### A search among crystals of space group Pm for a given volume per atom: progress report

This search covers 9 crystals of space group Pm. The aim is a volume per atom of 8.085 Å³, with a tolerance of 0.600 Å³, and the volume per atom is computed with SevenNet-l3i5 in SevenNet for one candidate at a time.

For each candidate we already know the mean atomic mass, as shown below.

| candidate | mean atomic mass (u) |
|---|---|
| Si3C3N8 | 16.6 |
| Pt4SiGe3 | 128.3 |
| Ti2TaNbO8 | 41.5 |
| Mg3Zn2CdTe6 | 90.1 |
| Si3Ge3N8 | 29.6 |
| CoNi2RuB4 | 40.1 |
| BaMgSeO | 64.2 |
| Co2Ni2SiGe3 | 60.2 |
| Zn7HgS8 | 57.2 |

Among crystals of space group Pm, a higher mean atomic mass has mostly gone together with a larger volume per atom in earlier results. That trend helps decide which candidate to try next.

We started with Pt4SiGe3, which gives 16.573 Å³. Since the value is too high, we picked Mg3Zn2CdTe6, which has a lower mean atomic mass of 90.1 u. The result is 33.175 Å³. For Mg3Zn2CdTe6 the value went the wrong way, which shows that the mean atomic mass alone does not decide the outcome. Since the value is too high, we picked Si3C3N8, which has a lower mean atomic mass of 16.6 u. The result is 8.418 Å³. The result lies close enough to 8.085 Å³, which makes this crystal the one we wanted. The search ended after three runs.